## Choice of biaxial strain in the (100) plane for a target volume per atom in Mg3CdF8 (Cmmm)

This entry determines, by LDA calculations in CP2K, the biaxial strain in the (100) plane at which Mg3CdF8 (Cmmm) attains a volume per atom of 12.018 Å³ within 0.040 Å³. For this question I am restricted to runs at -1.5, 0, +1.5 and +3 %.

At 0 % the result is 11.745 Å³. Because stretching a crystal usually gives it more volume, a value that is too low tells me which side to search. I choose +3 % and obtain 12.280 Å³. On a straight line through the last two runs the target lies at about +1.5 %, so I go to +1.5 %, the nearest setting on offer. It gives 12.011 Å³. The result falls inside the tolerance, and I stop the search at this point.